Which of 16 crystals of space group R3m that contain copper has a density of 9.499 g/cm³, within 0.200 g/cm³? We answer this by calculating the density of one candidate after another with MACE-MPA-0 in MACE 0.3.16.

The candidates and their known mean atomic mass are as follows.

| candidate | mean atomic mass (u) |
|---|---|
| Li4In2CoCu | 47.5 |
| CuCSN | 30.4 |
| Al2CoCu | 44.1 |
| Cu4GeP10 | 42.4 |
| CoNi2Cu2 | 60.7 |
| TiTaCo8Cu2 | 68.9 |
| Co2Cu3AgSn2 | 81.7 |
| Cu4PbP10 | 51.4 |
| Cu4SnP10 | 45.5 |
| Mg3Cu4O7 | 31.4 |
| Mg2Cu3O5 | 31.9 |
| Cu4SiP10 | 39.5 |
| AlCuSe2 | 62.1 |
| Cu2Ag3PdSn2 | 99.3 |
| MgZn2Cu2O5 | 36.2 |
| NiCu2Ag3Sn2 | 93.4 |

Among crystals of space group R3m that contain copper, a higher mean atomic mass mostly goes with a higher density, according to earlier results. The search uses this trend.

The calculation begins with Cu4SnP10 and yields 4.163 g/cm³.

Since the result falls short of the target, the next candidate has a higher mean atomic mass. This is NiCu2Ag3Sn2 (93.4 u), which gives 9.242 g/cm³.

The linear estimate from the last two results places the target near a mean atomic mass of 95.8 u. The closest remaining candidate is Cu2Ag3PdSn2, at 99.3 u, which yields 9.522 g/cm³.

The search is thus complete after three runs, with this crystal as the result.